Here we search 11 crystals that contain zirconium for a minimum direct gap of 1.27 eV within 0.10 eV. We run LDA calculations in SIESTA 5.4.2, one candidate after the other.

For each candidate, the volume per atom is known from previous calculations. We list these values first.

```
candidate                  volume per atom (Å³)
ZrGeO3 (cubic perovskite)                  13.4
ZrHf3O8 (Cmmm)                             12.2
ZrHfO4 (P2_1/m)                            10.7
ZrHfS4 (P2/m)                              20.8
ZrSiC2 (P3m1)                              13.0
Zr3HfSe8 (P-43m)                           23.0
Zr2HfTiO8 (Pm)                             19.4
Cs2ZrI5Br (I4mm)                           37.1
ZrHfS4 (P-3m1)                             20.8
ZrPtSe2S2 (P2/m)                           20.8
ZrHfO4 (I4_1/a)                            10.7
```

We can use what is known about crystals that contain zirconium. In earlier results, those with a larger volume per atom mostly had a smaller minimum direct gap, and we choose the next candidate accordingly.

We start with ZrGeO3. Its minimum direct gap is 1.82 eV.

Too high. We therefore choose Zr2HfTiO8, with a larger volume per atom of 19.4 Å³, and obtain 3.59 eV.

With Zr2HfTiO8, the result moved away from the target although the volume per atom pointed the other way. We take this into account and go on. To bring the result down, we pick a crystal with a larger volume per atom, namely Cs2ZrI5Br at 37.1 Å³. The calculation gives 1.36 eV.

This result agrees with 1.27 eV within the tolerance, and the search ends with this crystal after three runs.